At which biaxial strain in the plane normal to [001] does the volume per atom of ZrGe (Pnma) come to 18.68 Å³, within 0.04 Å³? We answer this with r2SCAN runs in the unnamed plane-wave code. The only settings we can calculate are -0.86, -0.76, 0 and +1.46 %.

We begin with -0.76 %, which yields 18.59 Å³.

The value so far is too low. Since stretching a crystal usually gives it more volume, the next run moves to +1.46 %, which gives 19.21 Å³.

The target lies between the results at -0.76 % and +1.46 %, so we run next at 0 %, between them. It gives 18.81 Å³.

The available settings offer no match. -0.76 % and 0 % are neighbours whose results enclose 18.68 Å³, and both miss it by more than the tolerance. The nearest is -0.76 %, which gives 18.59 Å³, and a straight line between the results crosses the target near -0.45 %.